Search log for InAs (zinc blende): which share of In replaced by Al gives a volume per atom of 23.64 Å³, with a tolerance of 0.30 Å³? Each point is a PBE calculation in VASP. Only 0, 25, 50, 75 and 100 % are available as settings for the runs.

At 50 %, the first calculation returns 26.34 Å³. That is too high, and one run does not show which way to move, so a second run goes at 25 %. It gives 27.94 Å³.

The target should fall at about 92 %, going by a straight line through the last two runs. 100 % is the nearest available choice and gives 23.55 Å³. This meets the tolerance. Search finished.